Selecting among sheets that contain boron by band gap

Which of 8 sheets that contain boron has a band gap of 0.930 eV, within 0.100 eV? The band gap is calculated for one candidate at a time with r2SCAN in VASP. Earlier calculations give the mean nearest-neighbour distance of every candidate. These values are collected in the following table.

<table>
<tr><th>candidate</th><th>mean nearest-neighbour distance (Å)</th></tr>
<tr><td>AlB2N3</td><td>1.5145</td></tr>
<tr><td>AlBP2</td><td>1.9632</td></tr>
<tr><td>B2PN</td><td>1.5581</td></tr>
<tr><td>BP</td><td>1.8478</td></tr>
<tr><td>AlBSb2</td><td>2.2621</td></tr>
<tr><td>AlBN2</td><td>1.5321</td></tr>
<tr><td>AlB3N4</td><td>1.4944</td></tr>
<tr><td>BAs</td><td>1.9450</td></tr>
</table>

Among sheets that contain boron, a larger mean nearest-neighbour distance has in earlier results mostly gone together with a smaller band gap. The search draws on this tendency. For B2PN, the first candidate, the calculation yields 2.103 eV. The next candidate, BP, has a larger mean nearest-neighbour distance of 1.8478 Å, since the last result was too high. It gives 1.098 eV. By a linear estimate from the last two results, the target corresponds to a mean nearest-neighbour distance near 1.8962 Å. The closest remaining candidate is BAs (1.9450 Å), which yields 0.983 eV. The tolerance is satisfied. The search ends with this crystal.